Among 10 crystals of space group P3m1, which reaches a bulk modulus of 54 GPa to within 4 GPa? VASP 6.6.1 calculations with PBE, one candidate at a time, will tell. For every candidate, the volume per atom is already available from previous calculations and is listed below.

```
candidate    volume per atom (Å³)
Al4GaInSb6                 31.177
ZnCd2HgSe4                 28.491
Cd2AsI                     35.992
ZrWC                       14.505
YAlIn2N4                   15.262
Cd5HgTe4Se2                34.201
AlB2SbP2                   17.023
ZnBeTeSe                   23.167
ZnCdSeS                    24.780
HgGeAsN                    20.693
```

Earlier results for crystals of space group P3m1 show that those with a larger volume per atom mostly have a lower bulk modulus. This guides the choice of candidates. Starting with ZrWC, the bulk modulus comes out at 219 GPa. The value exceeds the target, so the next candidate has a larger volume per atom. Cd2AsI, at 35.992 Å³, gives 16 GPa. From the last two results, a linear estimate puts the target near a volume per atom of 31.970 Å³. The next candidate is therefore Al4GaInSb6, with 31.177 Å³. It gives 46 GPa. The linear estimate is a volume per atom of about 29.893 Å³. Of the remaining candidates, ZnCd2HgSe4 comes closest with 28.491 Å³, and it gives 46 GPa. The value falls short of the target, so the next candidate has a smaller volume per atom. ZnCdSeS, at 24.780 Å³, gives 52 GPa. This is the crystal that was looked for. Total: five runs.